The aim is the share of Ge replaced by Sn giving La2Zn6Ge3 (P-62m) a mean nearest-neighbour distance of 2.67 Å, within 0.01 Å, found by PBEsol calculations in VASP. The runs are restricted to 0, 33.3, 66.7 and 100 %.

The search starts at 33.3 %, with 2.65 Å.
The result falls short of the target, and a single run fixes no direction, so a trial at 66.7 % is made, giving 2.67 Å.
The result matches the target of 2.67 Å within the tolerance, so the search ends after two runs.